For ZnS (P6_3mc), we search for the share of Zn replaced by Cd at which the lattice parameter a equals 3.942 Å within 0.020 Å. All runs use Stillinger-Weber in LAMMPS 22 Jul 2025. The set of possible settings consists of 0, 37.5, 62.5, 87.5 and 100 % and nothing in between.

The search begins at 87.5 %, which gives 4.089 Å. That is too high, and one run does not show which way to go, so we try 37.5 %. It gives 3.930 Å. We accept this result, since it falls within the tolerance around the target 3.942 Å. The search ends after two runs. Between the runs, an interpolation places the exact value of 3.942 Å near 41.3 %.